The mean nearest-neighbour distance of Mo (bcc) depends on the strain along [001] under uniaxial stress. We look for the setting that gives 2.721 Å, within 0.001 Å. Each run uses r2SCAN+rVV10 in VASP. We can run the calculation only at -2.4, -1.2, 0, +1.2 and +2.4 %.

The first run, at 0 %, gives 2.726 Å. Here stretching a crystal usually moves its atoms apart. Our result is too high, so -2.4 % is the sensible next step. It yields 2.716 Å. The last two runs give a linear estimate of about -1.2 %. We choose -1.2 %, the closest setting, and find 2.721 Å. This lies within the tolerance of the target, so the search ends.